We vary the pressure for LiAl (Fd-3m). The goal is a lattice parameter a of 6.1692 Å, within 0.0100 Å. The calculations use r2SCAN in GPAW. The runs are limited to 0, 2.5, 5 and 7.5 GPa.

We start at 0 GPa. The result is 6.3559 Å.

Our value is too high. It is known that pressure usually shortens the lattice parameters. This points to 2.5 GPa as the next setting. With 2.5 GPa, the value is 6.2581 Å.

By a straight line through the last two points, the target lies at about 4.8 GPa. We run at 5 GPa, the nearest setting. This gives 6.1753 Å.

The result agrees with 6.1692 Å within the tolerance. The search ends after three runs.